### Picking a crystal with a set minimum direct gap from crystals that contain beryllium

Among 10 crystals that contain beryllium, which one reaches a minimum direct gap of 8.3 eV, within 0.3 eV? Candidates are calculated one by one with r2SCAN in GPAW 26.7.0. From earlier calculations, the volume per atom of each candidate is already known:

| candidate | structure | volume per atom (Å³) |
|---|---|---|
| BeH2 | rutile | 5.66 |
| BeS | zinc blende | 14.52 |
| KNaBeF4 | P6_3 | 15.21 |
| BeSe | zinc blende | 17.25 |
| ZnBeS2 | P-4m2 | 16.89 |
| BeO | wurtzite | 6.99 |
| BePbS2 | P3m1 | 22.87 |
| ZnBeHgTe3 | P3m1 | 28.65 |
| BeF2 | fluorite | 7.75 |
| BePb2SeS2 | P3m1 | 27.16 |

Among crystals that contain beryllium, a larger volume per atom mostly goes with a smaller minimum direct gap, at least in earlier results. That is a useful guide here. A first run on KNaBeF4 yields 7.0 eV. To bring the value up, BeS is next, as its volume per atom is smaller (14.52 Å³). The result is 6.2 eV. Against expectation, BeS lands further from the target, which shows that volume per atom isn't the only factor. Since the result is below the target, I picked BeF2, with a smaller volume per atom of 7.75 Å³, and got 8.5 eV. It falls within the tolerance, so the crystal has been found.